Using HSE06 in PySCF 2.15.1, we search 15 crystals that contain selenium for one with a minimum direct gap of 0.395 eV, allowing a deviation of 0.060 eV. Candidates are calculated one at a time. The structures used here come from an earlier relaxation with PBE+D3(BJ), not with the method of the present calculations.

Before the search begins, the mean atomic mass is known for every candidate. The table lists these values.

\begin{tabular}{lr}
\hline
candidate & mean atomic mass (u) \\
\hline
MoSe2 (P6\_3/mmc) & 84.6 \\
SnSeS (I2\_12\_12\_1) & 76.6 \\
SnSeS (P-3m1) & 76.6 \\
Sb2TeSe2 (R-3m) & 105.8 \\
PtSnSe2S2 (P3m1) & 89.3 \\
MoSeS (P-3m1) & 69.0 \\
Hf2Se3S (P3m1) & 104.3 \\
Ga3InSe4 (P3m1) & 80.0 \\
Sb3AsSe3 (R3m) & 96.7 \\
Al4TeSeS2 (P3m1) & 47.3 \\
In4Se3S (R3m) & 91.0 \\
InSe (P-6m2) & 96.9 \\
WMoSe2S2 (P3m1) & 83.6 \\
In4Te2SeS (P3m1) & 103.2 \\
SiSeS (P3m1) & 46.4 \\
\hline
\end{tabular}

For crystals that contain selenium, a higher mean atomic mass has mostly gone together with a smaller minimum direct gap in earlier results, and this helps us decide which candidate to try.

1. For PtSnSe2S2, the first candidate, the calculated minimum direct gap is 1.594 eV.
2. The value lies above the target. We therefore choose a crystal with a higher mean atomic mass, namely Sb2TeSe2 (105.8 u), which gives 0.417 eV.

That is close enough to 0.395 eV, and the search among the crystals is complete.